At which biaxial strain in the (001) plane does Al8Se5S3 (Pm) have a mean nearest-neighbour distance of 2.392 Å? We accept a deviation of 0.001 Å. The calculations use PET-OMat-S+D3(BJ) in UPET 0.3.1. The available settings are 0, +0.8, +1.6 and +2.4 %. No other values can be used.

First we calculate at 0 %. This gives 2.377 Å. With +0.8 % we get 2.384 Å. We chose this setting because the last value was too low and stretching a crystal usually moves its atoms apart.

A linear estimate from the last two runs gives about +1.71 %. The nearest setting available is +1.6 %. There we get 2.392 Å. The result at +1.6 % is 2.392 Å. This is close enough to 2.392 Å, so we stop here.